# Tuning the lattice parameter a of TiC (rock salt): a search over pressure

The aim is to find the pressure at which the lattice parameter a of TiC (rock salt) reaches 4.2901 Å, to within 0.0020 Å. This is determined from calculations with r2SCAN in VASP 6.6.1. The settings open to calculation are limited to 0, 2, 4 and 8 GPa.

The initial calculation, at 0 GPa, returns 4.3330 Å. At this stage the result is too high. It is known that pressure usually shortens the lattice parameters, so the search moved to 2 GPa, which gave 4.3221 Å. On a linear estimate from the two latest runs, the target lies near 7.9 GPa. The nearest setting is 8 GPa, giving 4.2914 Å. As this is within the tolerance around the target, the search ends.

For reference, the runs are summarised here in the sequence in which they were made.

| pressure (GPa) | a (Å) |
|---|---|
| 0 | 4.3330 |
| 2 | 4.3221 |
| 8 | 4.2914 |